## Finding the right share of Sc replaced by In for a chosen density in ScN (rock salt)

We look for the share of Sc replaced by In that gives ScN (rock salt) a density of 5.745 g/cm³, within 0.200 g/cm³. Each run is a PET-OMat-S calculation in UPET. Runs were possible at a fixed set of settings only. These were 0, 33.3, 66.7 and 100 %.

At 66.7 %, the calculation gives 6.974 g/cm³. The result is above the target. We need a second point to learn the direction. At 0 %, we get 4.246 g/cm³.

Draw a straight line through the last two points. It reaches the target near 37 %. At 33.3 %, the nearest option, the result is 5.678 g/cm³. The result at 33.3 %, 5.678 g/cm³, is within range of 5.745 g/cm³. So 33.3 % is the answer, after three runs.